Among 12 crystals that contain phosphorus, I looked for one with a minimum direct gap of 1.029 eV (within 0.080 eV), calculating the candidates one after another with HSEsol in VASP. Before these calculations, all structures had been relaxed with r2SCAN. For all candidates the mean atomic mass is known in advance, as shown in the following table.

| candidate | structure | mean atomic mass (u) |
|---|---|---|
| MgBe2P2 | P-3m1 | 20.9 |
| Ga5SbAs2P2 | R3m | 68.2 |
| GePbP2 | I-42d | 85.4 |
| Al2SbP | P3m1 | 51.7 |
| Ga2AsP | P3m1 | 61.3 |
| Cu3PSe4 | Pmn2_1 | 67.2 |
| Al5GaAs3P3 | P3m1 | 43.5 |
| Ga6AsP5 | Cm | 54.0 |
| Al6AsP5 | Cm | 32.6 |
| Si3P4 | P-43m | 29.7 |
| AlGa3P3N | Pmm2 | 42.9 |
| AlIn2P3 | P3m1 | 58.3 |

Earlier results for crystals that contain phosphorus show that those with a higher mean atomic mass mostly have a smaller minimum direct gap, which helps guide the choice of the next candidate. For the first candidate, MgBe2P2, the calculated minimum direct gap is 3.473 eV. That is too high, so the next candidate should have a mean atomic mass that is higher: Ga5SbAs2P2, with 68.2 u. It gives 0.488 eV. A straight line through the last two results puts the target at a mean atomic mass of about 59.6 u. Of the remaining candidates, AlIn2P3 comes closest at 58.3 u, and it gives 1.927 eV. From a straight line through the last two points, the target should lie at a mean atomic mass of around 64.5 u. Cu3PSe4, at 67.2 u, is the closest of those left and gives 1.070 eV. This crystal fits the requirement, so no further candidates need to be checked.